**Using the biaxial strain in the (111) plane to reach a target band gap for ZnTe (zinc blende)**

In this example, the question is at which biaxial strain in the (111) plane the band gap of ZnTe (zinc blende) reaches 2.34 eV, within 0.02 eV. To answer it, we run calculations with DSH in VASP. As a preparation step, all crystal structures were relaxed with r2SCAN. In this tutorial, the only settings we can run are 0, +0.75, +1.5 and +2.25 %.

At 0 %, the first run comes out at 2.46 eV. At this point the search has one direction open: the first run used an end setting and its value was too high. So +0.75 % is next, and it gives 2.35 eV. That is within the tolerance of the target, so the search is finished.